Which biaxial strain in the (0001) plane gives Si3SnC2 (P3m1) the volume per atom I want

To find the biaxial strain in the (0001) plane at which the volume per atom of Si3SnC2 (P3m1) comes to 15.741 Å³, give or take 0.060 Å³, I did a series of PBE runs in the unnamed plane-wave code. Runs are possible at -2.4, -1.2, 0, +1.2 and +2.4 % and at no other settings.

I began with 0 % and got 16.043 Å³. The result so far is too high. Since stretching a crystal usually gives it more volume, I moved to -1.2 %, which gives 15.747 Å³. That is within the tolerance, so the search ends here.